The aim here is to find the strain along [001] under uniaxial stress at which BaLiGaP2 (I-4m2) attains a uniaxial stress of 1.713 GPa, to within 0.200 GPa. The answer comes from calculations with PBEsol, run in VASP. Calculations are available only at the following settings: -2, -1, +1 and +2 %.

At +1 %, the starting point, the calculation returns 0.835 GPa. It is well established that more stretching needs more tensile stress. As the current result was too low, the setting +2 % was the sensible next choice, and it returned 1.682 GPa. This meets the target within the tolerance, and two runs were needed in all.